## Workflow record: maximum zone-centre phonon frequency without LO shift of ScInN2 (R-3m) controlled by pressure

This search looked for the pressure that brought the maximum zone-centre phonon frequency without LO shift of ScInN2 (R-3m) to 586.4 cm⁻¹, with a tolerance of 1.0 cm⁻¹, using PBE in CP2K. Runs were possible only at the following settings: 0, 2, 4 and 6 GPa.

A first calculation was made at 0 GPa. The result was 562.7 cm⁻¹. The first run sat at one end of the range of settings and fell short of the target. With settings left on one side only, 2 GPa was chosen next. It gave 571.1 cm⁻¹. Following a straight line through the last two points, the target was expected at about 5.6 GPa. The next run, at 6 GPa, gave 586.8 cm⁻¹. With the result within the tolerance around the target of 586.4 cm⁻¹, the search was complete after three runs.